# Screening crystals that contain tin by band gap

Out of 10 crystals that contain tin, we want one whose band gap comes to 0.45 eV, with a tolerance of 0.10 eV. The band gap is computed with HSE03 in the unnamed plane-wave code, one candidate after another. Structure relaxation was done beforehand, using PBE. Before starting, here is the mean atomic mass of every candidate, taken as known.

```json
[
  {"candidate": "Sr2ZrSnO6 (P4/mbm)", "mean atomic mass (u)": 48.12},
  {"candidate": "SiGeSn2O8 (Cmm2)", "mean atomic mass (u)": 38.84},
  {"candidate": "MgZnSnO4 (Pmc2_1)", "mean atomic mass (u)": 38.91},
  {"candidate": "HfTiNi2Sn2 (Pmn2_1)", "mean atomic mass (u)": 96.86},
  {"candidate": "Hg4Sn2TeSeS4 (Amm2)", "mean atomic mass (u)": 114.55},
  {"candidate": "HfSn3O8 (C2/m)", "mean atomic mass (u)": 55.22},
  {"candidate": "SnC (zinc blende)", "mean atomic mass (u)": 65.36},
  {"candidate": "ZrSn3S8 (R-3m)", "mean atomic mass (u)": 58.65},
  {"candidate": "Si7Sn (P-43m)", "mean atomic mass (u)": 39.41},
  {"candidate": "Zn2SnO4 (Pbam)", "mean atomic mass (u)": 44.78}
]
```

Within crystals that contain tin, earlier results link the two properties. Crystals with a higher mean atomic mass mostly have a smaller band gap, and we pick the next candidate with this in mind.

The first candidate is HfSn3O8, and its band gap comes out as 3.12 eV. Too high. We pick Hg4Sn2TeSeS4, whose mean atomic mass is higher at 114.55 u, and obtain 0.00 eV. That is too low, so we move to a crystal with a lower mean atomic mass: HfTiNi2Sn2, at 96.86 u. It gives 0.41 eV. Its value is close enough to 0.45 eV, which makes it the crystal we wanted. The search took three runs.